## Which of the crystals that contain indium has the wanted Debye temperature

The target is a Debye temperature of 534.52 K, within 10.00 K. There are 8 crystals that contain indium to choose from. Candidates are calculated one by one, using r2SCAN+rVV10 in the unnamed plane-wave code. The table below shows the volume per atom for each candidate. These values come from earlier calculations.

| candidate | volume per atom (Å³) |
|---|---|
| InAgSe2 (I-42d) | 27.598 |
| InNi (CsCl type) | 14.908 |
| InBO3 (R-3c) | 10.404 |
| In2AsP (P3m1) | 26.765 |
| ScInO3 (R-3) | 12.117 |
| AlInBiAs (R3m) | 29.861 |
| GaInAs2 (Amm2) | 25.187 |
| In2S3 (R-3c) | 22.058 |

For crystals that contain indium, earlier results link two properties. When the volume per atom is larger, the Debye temperature is mostly lower. The search follows this trend. First comes GaInAs2. Its result is 289.86 K. That is too low. So the next crystal should have a smaller volume per atom. The choice is ScInO3, with a volume per atom of 12.117 Å³. It gives 536.89 K. This is the crystal we were looking for.